NiPtSi2 (P4mm): which strain along [100] under uniaxial stress gives a Fermi velocity of 5.63 ×10⁵ m/s, to within 0.01 ×10⁵ m/s? Calculations with rev-vdW-DF2 in CP2K should answer this. Possible settings for the runs: 0, +1, +2 and +3 % only.

Run 1, at +1 %, gives 5.61 ×10⁵ m/s. Too low so far, and one run does not show which way to move. Second run at 0 %: 5.64 ×10⁵ m/s. This is close enough to 5.63 ×10⁵ m/s, so the search ends here, after two runs. By interpolation between the runs, the setting for exactly 5.63 ×10⁵ m/s is about +0.33 %.